Adjusting the biaxial strain in the (111) plane to reach a target mean nearest-neighbour distance in Ge (diamond)

I looked for the biaxial strain in the (111) plane at which Ge (diamond) has a mean nearest-neighbour distance of 2.4508 Å, allowing 0.0006 Å either way, using Tersoff in LAMMPS. Only the settings -0.75, 0, +0.75 and +1.5 % can be run, and no values in between.

A first run at +1.5 % gave a value of 2.4525 Å. It is known that stretching a crystal usually moves its atoms apart. As the value was too high, the next run used +0.75 %, and the result was 2.4510 Å. With this result the target is met within the tolerance, after two runs.